**Selecting one of the crystals of three elements by its basal-plane thermal expansion coefficient at 300 K**

The question here is which of 11 crystals of three elements has a basal-plane thermal expansion coefficient at 300 K of 7.9 ×10⁻⁶/K, to within 0.9 ×10⁻⁶/K. I calculated the basal-plane thermal expansion coefficient at 300 K of the candidates one after another with PET-OMAD-S, using UPET 0.3.1. The following table gives the previously calculated shear modulus for each candidate.

```
candidate	structure	shear modulus (GPa)
LiIO3	P6_3	30.26
Cd3SnSe4	P4/mmm	27.42
CuPtSb2	P-3m1	33.56
MgSiO3	R-3	124.72
Ni3Pb2Se2	R-3m	24.45
NiCuSb2	P-3m1	40.38
ZnBeS2	P3m1	45.72
NaMgAs	P4/nmm	18.66
ScCuS2	P3m1	39.99
NaLiSe	P4/nmm	20.66
KNbO2	P6_3/mmc	88.06
```

I chose candidates using a trend seen in earlier results for crystals of three elements: those with a higher shear modulus mostly have a smaller basal-plane thermal expansion coefficient at 300 K. My first calculation was for LiIO3, giving 22.0 ×10⁻⁶/K. This is too high, so I turned to a crystal with a higher shear modulus: KNbO2, whose shear modulus is 88.06 GPa. It gave 8.1 ×10⁻⁶/K. With this result inside the tolerance, I identified this crystal as the one sought.